This entry determines, by PBEsol calculations in VASP 6.6.1, the share of Zn replaced by Mg at which Zn3HgSe2S2 (Amm2) attains a lattice parameter c of 11.386 Å within 0.020 Å. I can only run calculations at the following settings: 0, 33.3, 66.7, 83.3 and 100 %.

Beginning with 83.3 %, I get 11.526 Å. That is too high, and one run does not show which way to go, so I make a second run at 33.3 %. It gives 11.333 Å. The target lies between the results at 33.3 % and 83.3 %, so I run next at 66.7 %, between the two. It gives 11.454 Å. The target of 11.386 Å lies between the results for 33.3 % and 66.7 %, which are neighbouring settings, but neither result is within the tolerance. The closest is 33.3 %, with 11.333 Å. A straight line between the two results reaches the target at about 48 %.